Finding a target elastic constant C13 among crystals of space group P4/mmm that contain oxygen

In this exercise I search 10 crystals of space group P4/mmm that contain oxygen for an elastic constant C13 of 100 GPa, within 2 GPa, calculating one candidate at a time with SevenNet-l3i5 in SevenNet. The table below lists the formation energy of each candidate, taken from earlier calculations.

```
candidate   formation energy (eV/atom)
Ce3ZrO8                          -3.39
BaHfAl2O6                        -2.85
Ba2NbInO6                        -2.50
Sr3Hf2NbO9                       -3.15
Ca2ZnCdO4                        -2.01
Ca6SiGeO2                        -1.52
LaScAl2O6                        -3.07
SnPbSO2                          -0.85
YCd4AsO4                         -1.26
ZrSn2PbO6                        -1.47
```

To pick candidates, I rely on what earlier results show for crystals of space group P4/mmm that contain oxygen: those with a higher formation energy mostly have a lower elastic constant C13.

For Ca6SiGeO2, the first candidate, I get an elastic constant C13 of 45 GPa. This is too low, so I take a crystal with a lower formation energy next: Sr3Hf2NbO9, whose formation energy is -3.15 eV/atom. It gives 86 GPa. Since the value is too low, I move to Ce3ZrO8, whose formation energy is lower at -3.39 eV/atom. The result is 104 GPa. After three runs, I have not found the crystal I am looking for. The results so far and the rule that guided the search put its formation energy between -3.39 eV/atom and -3.15 eV/atom, but none of the candidates I have not yet tried falls in that range. The closest result was for Ce3ZrO8, at 104 GPa.